### Searching crystals of space group Fm-3m for a crystal with a target effective hole mass

This search looks through 10 crystals of space group Fm-3m for an effective hole mass of 1.17 mₑ, within 0.03 mₑ. I ran PBE calculations in CP2K 2026.2 for one candidate after another. I start from the band gap of the candidates, which earlier calculations have already determined. The values are listed below.

| candidate | band gap (eV) |
|---|---|
| YTl2AuCl6 | 2.036 |
| Ba2HfPbO6 | 1.747 |
| TiSiPb2O6 | 1.583 |
| LaNbPb2O6 | 1.623 |
| Cs2SrPbF6 | 4.856 |
| Cs3Sb | 0.555 |
| MnZn6O8 | 1.168 |
| Cs2AgAsCl6 | 1.266 |
| AsF3 | 2.145 |
| BaSrHf2O6 | 3.647 |

Among crystals of space group Fm-3m, earlier results indicate that a larger band gap usually comes with a larger effective hole mass. This tells me which candidate to try.

1. I started with Cs2AgAsCl6 and obtained 0.45 mₑ.
2. Since the value falls short of the target, I took BaSrHf2O6, whose band gap is larger at 3.647 eV. The result was 1.18 mₑ.

This is the crystal the search was meant to find, and no further candidates need checking.